Worked exercise: using LDA in CP2K 2026.2, determine the number of layers for which the minimum direct gap of SnS2 (P6_3mc) equals 1.56 eV to within 0.02 eV. All geometries were taken from earlier relaxations with PBE+D3(BJ). Runs are available at 1, 2, 3 and 4 layers only, so the answer must be sought among these settings.

Starting at 1 layer, the result is 1.74 eV. The opening run, at an extreme setting, gave too high a value. That leaves settings on a single side. Next is 3 layers, with a result of 1.47 eV. With the target bracketed by 1 layer and 3 layers, the next trial is at 2 layers, which returns 1.57 eV. This is within the tolerance, so the search stops here.